Setting thickness of a film with (110) faces to reach a chosen minimum direct gap in CsRbPtCl6 (F-43m)

This brief records a search for the thickness of a film with (110) faces that brings the minimum direct gap of CsRbPtCl6 (F-43m) to 2.280 eV, to within 0.020 eV, using PBE as implemented in VASP. Only the settings 3.7, 7.4, 11 and 14.7 Å are accessible to the calculations.

The first run, at 11 Å, gives 1.907 eV.

This is too low. As a single run does not show which direction to take, a second run is made at 3.7 Å. It gives 2.285 eV.

This meets the target within the tolerance. The search concludes after two runs.